Here we search among crystals. There are 11 crystals of three elements to choose from. We want an elastic constant C11 of 191 GPa (within 10 GPa). Each calculation uses SevenNet 0.13.0 with SevenNet-0 and covers one candidate.

The table below lists the mean nearest-neighbour distance for each candidate. These values come from earlier calculations.

| candidate | structure | mean nearest-neighbour distance (Å) |
|---|---|---|
| Sc2InN3 | P-3m1 | 2.264 |
| Fe3Co2Pt | P4/mmm | 2.509 |
| ScNi2Sb | Heusler | 2.698 |
| TiPtGe | half-Heusler | 2.594 |
| MgZnSe2 | R3m | 2.511 |
| Nb6CN2 | P312 | 2.185 |
| Zr2TeN | P4/mmm | 2.672 |
| RbIF2 | R-3m | 2.276 |
| Sn2TeSe | R-3m | 3.079 |
| Zr3Nb2N5 | R-3m | 2.256 |
| TaCo2Ru | P4/mmm | 2.618 |

We can use a trend seen in crystals of three elements. Those with a larger mean nearest-neighbour distance mostly have a lower elastic constant C11. Candidate one is ScNi2Sb, with a result of 133 GPa. With the result below the target, the search moved to TiPtGe, whose mean nearest-neighbour distance is smaller at 2.594 Å, and obtained 161 GPa. A linear estimate from the last two results points to a mean nearest-neighbour distance near 2.483 Å. The closest remaining candidate is Fe3Co2Pt, with 2.509 Å. Its result is 184 GPa. This crystal is the one we were looking for.